Using VASP at the PBE level, we search for the biaxial strain in the (110) plane at which the density of VCo2Sn (Heusler) equals 8.68 g/cm³ within 0.01 g/cm³. The available runs are restricted to settings of -0.8, 0, +0.8 and +1.6 %.

At 0 %, the first result is 8.76 g/cm³. The value obtained so far is too high. Since stretching a crystal usually lowers its density, the next run used +1.6 %, which gave 8.60 g/cm³.

The straight line through the preceding two runs meets the target at roughly +0.80 %. At the nearest available setting, +0.8 %, the result is 8.68 g/cm³. With this result inside the tolerance, the search is complete after three runs in total.

The following table summarises all runs in the order in which they were performed.

```json
[
  {"strain (%)": 0, "density (g/cm³)": 8.76},
  {"strain (%)": 1.6, "density (g/cm³)": 8.60},
  {"strain (%)": 0.8, "density (g/cm³)": 8.68}
]
```